The question is which of 17 crystals that contain niobium has a formation energy of -0.5942 eV/atom, within 0.0500 eV/atom. I calculated the formation energy with PET-OMAD-S in UPET 0.3.1, one candidate at a time.

These are the volume per atom values from earlier calculations, one per candidate:

| candidate | structure | volume per atom (Å³) |
|---|---|---|
| Nb2V2WC5 | R-3m | 9.96 |
| Nb2S5 | Pmmn | 24.79 |
| Ti2Nb4C3 | P-3m1 | 13.49 |
| TaNbP2 | Pm | 17.51 |
| TaNb2C3 | P-6m2 | 11.33 |
| TiNbC2 | P2/m | 10.47 |
| Nb2SiC | P4/mmm | 13.84 |
| Nb6GaPt | Pm-3 | 16.86 |
| Nb8C3N3 | C222 | 12.01 |
| Nb3Al8 | C2/m | 15.90 |
| Ta2Nb2V3N7 | C2/m | 9.73 |
| Nb2CN | R-3m | 10.83 |
| Nb3V2N5 | Amm2 | 9.79 |
| Ti2Nb2CN3 | Pmmm | 10.13 |
| NbWSi2Ge2 | Cm | 14.64 |
| HfNb2N3 | I4/mmm | 10.87 |
| TiNb3Si2C6 | P3m1 | 12.63 |

The earlier results for crystals that contain niobium point to a trend: a larger volume per atom mostly goes along with a higher formation energy. That's what guides the choice here. I started with Nb8C3N3, which gives -0.9139 eV/atom. Too low. Moving to a larger volume per atom, the next candidate is NbWSi2Ge2 (14.64 Å³), which gives -0.3400 eV/atom. Going by a straight line through the last two results, the target sits at roughly 13.48 Å³ in volume per atom. Next is Ti2Nb4C3 (13.49 Å³), the closest match left, at -0.6059 eV/atom. It's within the tolerance, so this is the one. Total: three runs.